Using LDA in VASP, we search for the biaxial strain in the (0001) plane at which the density of Y2Sc5N7 (R-3m) equals 4.863 g/cm³ within 0.010 g/cm³. You can only run the calculation at the following settings: 0, +1, +2 and +3 %.

The calculation at 0 % comes out at 5.044 g/cm³.

So far the value is too high. Since stretching a crystal usually lowers its density, the next run uses +1 %, which gives 4.969 g/cm³.

The linear estimate from the last two runs is about +2.4 %. Of the available settings, +2 % is nearest. It gives 4.897 g/cm³.

That moved toward the target, but not far enough. The next run is further on, at +3 %, and gives 4.828 g/cm³.

The target of 4.863 g/cm³ sits between the results for +2 % and +3 %, but no setting lies between these two, and neither result is within the tolerance. The closest is +2 %, with 4.897 g/cm³. A straight line through both results hits the target at about +2.5 %.

The table gives the complete set of runs described above, from first to last.

| strain (%) | density (g/cm³) |
|---|---|
| 0 | 5.044 |
| 1 | 4.969 |
| 2 | 4.897 |
| 3 | 4.828 |